At which pressure does the lattice parameter a of SiSn3O8 (Cmmm) reach 6.4285 Å, within 0.0080 Å? Rigid-ion Morse calculations in LAMMPS answer this. Calculations are available only at the following settings: 0, 5, 10, 15 and 20 GPa.

A first run is made at 0 GPa. It gives 6.5177 Å.

It is known that pressure usually shortens the lattice parameters. As the value is too high, the search moves to 10 GPa and obtains 6.4309 Å.

The value falls inside the tolerance around the target, 6.4285 Å, and the search ends.